# Determination of the volume per atom yielding a specified pressure for P (diamond)

For P (diamond), the volume per atom that brings the pressure to 2.7 GPa within 0.4 GPa was sought through calculations with revPBE in VASP. No settings other than 19.379, 20.221, 22.749 and 23.593 Å³ can be used in the calculations.

At 20.221 Å³, the first calculation yielded 1.5 GPa.

The result up to this point was too low. This, together with the fact that a smaller volume means a higher pressure, led to 19.379 Å³ being calculated next, and 3.6 GPa was obtained.

The search was concluded without success. Neighbouring settings 19.379 Å³ and 20.221 Å³ give results on either side of 2.7 GPa, but outside the tolerance. A linear estimate puts the target at roughly 19.74 Å³, while the best available result is 3.6 GPa, for 19.379 Å³.